### The volume per atom of SiC (zinc blende) and the share of C replaced by Ge needed to hit the target

The question was what share of C replaced by Ge brings the volume per atom of SiC (zinc blende) to 14.96 Å³, give or take 0.50 Å³. I searched for the answer with TM in VASP. Any run I do has to be at one of 0, 25, 50, 75 and 100 %, as no other settings are possible.

The first calculation was at 25 %. It came out at 12.49 Å³.

Since the value was too low and one run says nothing about the direction, I checked 0 % too and found 10.25 Å³.

The last two runs, joined by a straight line, point to about 53 %. I went with 50 %, the closest I could do, which gave 14.77 Å³.

This meets the target of 14.96 Å³ within the tolerance, and I ended the search after three runs.